We want the strain along [010] under uniaxial stress at which the volume per atom of Si2GeO6 (C2) comes to 13.806 Å³, give or take 0.009 Å³. Calculations with rigid-ion Morse in LAMMPS should tell us. Keep in mind that the calculations can only be done at 0, +0.5, +1 and +1.5 %.

The first run, at 0 %, gives 13.745 Å³.

So far the result is too low. We know that stretching a crystal usually gives it more volume, so that points to +0.5 % as the next setting. It gives 13.804 Å³. That result is within the tolerance, which wraps up the search after two runs.